At which pressure does the density of PbAs2O6 (P-31m) reach 6.46 g/cm³, to within 0.03 g/cm³? We answer this with PET-OMat-S calculations in UPET 0.3.1. Keep in mind that runs can be done only at 0, 2.5, 5, 7.5 and 10 GPa.

The search begins with a run at 5 GPa, which gives 6.57 g/cm³.
The current result is too high. We know that pressure raises the density, so we move to 0 GPa, and the value there is 6.30 g/cm³.
A linear estimate from the last two runs puts the target near 3.0 GPa. We run at 2.5 GPa, the closest setting available, and get 6.44 g/cm³.
This is within the tolerance, so the search ends here.